At which pressure does the lattice parameter a of NiCu7 (Cmmm) come to 5.042 Å, within 0.007 Å? This was answered with PBE calculations in VASP. Runs were possible only at 0, 4, 8, 12 and 16 GPa.

A first calculation at 16 GPa returned 4.980 Å. The last value came out too low. As pressure usually shortens the lattice parameters, the appropriate side was clear, and 8 GPa produced 5.045 Å.

This met the target: at 8 GPa the result was 5.045 Å, after two runs. Interpolated between runs, the setting for exactly 5.042 Å was about 8.37 GPa.